### Finding the biaxial strain in the (001) plane at which GeSnO4 (P2/c) reaches a target mean nearest-neighbour distance

Calculations with rigid-ion Morse in LAMMPS are used to determine the biaxial strain in the (001) plane at which the mean nearest-neighbour distance of GeSnO4 (P2/c) equals 1.8927 Å, within a tolerance of 0.0006 Å. The setup permits calculations at -2, -1, 0, +1 and +2 %, and no other values can be chosen.

Starting at +1 %, the value comes out as 1.8944 Å. It is known that stretching a crystal usually moves its atoms apart. With the present value too high, the search therefore continues with −1 %, and the result is 1.8909 Å.

From the last two runs, a linear estimate gives about 0.0 %. The next run is made at 0 %, the setting closest to it, with the result 1.8930 Å. With this value the target of 1.8927 Å is met within the tolerance, and the search is finished.